**A search among sulfur-doped crystals for a given change in volume per atom**

The question is which of the 11 sulfur-doped crystals reaches a change in volume per atom of -1.7 % within 0.2 %. Each candidate gets its own calculation with PBE in VASP 6.6.1.

Earlier calculations give the distance to the site's neighbours for each candidate. They are listed below.

```
candidate    crystal structure                     defect  mean distance to neighbours (Å)
TiWPC                    P-6m2  S-doped, cell of 32 atoms                            2.517
Pd3PtTe4Se4               P3m1  S-doped, cell of 36 atoms                            2.506
ScGaN2                    R-3m  S-doped, cell of 28 atoms                            2.446
BaCd2P2                  P-3m1  S-doped, cell of 30 atoms                            2.858
LuBi2ClO4               P4/mmm  S-doped, cell of 32 atoms                            3.592
YScAlN3                   P3m1  S-doped, cell of 24 atoms                            2.475
HgCdSe2                   P3m1  S-doped, cell of 36 atoms                            2.604
Al2GaN3                     Cm  S-doped, cell of 36 atoms                            2.278
GdBrO                   P4/nmm  S-doped, cell of 24 atoms                            3.746
Y3Sc2AlN6                 P2/m  S-doped, cell of 24 atoms                            2.531
Ge3N4                     P31c  S-doped, cell of 28 atoms                            2.254
```

The candidates are sulfur-doped crystals. In earlier results for such crystals, a larger distance to the site's neighbours mostly went with a smaller change in volume per atom. This rule guides the search. The search starts with S-doped ScGaN2, whose change in volume per atom is 4.6 %. That is too high. The next candidate has a larger distance to the site's neighbours. It is S-doped LuBi2ClO4, at 3.592 Å, and it gives -1.2 %. A straight line through the last two results puts the target at a distance to the site's neighbours of about 3.691 Å. Of the candidates left, S-doped GdBrO is closest, at 3.746 Å. It gives -1.7 %. This is the crystal that was sought. The search ends.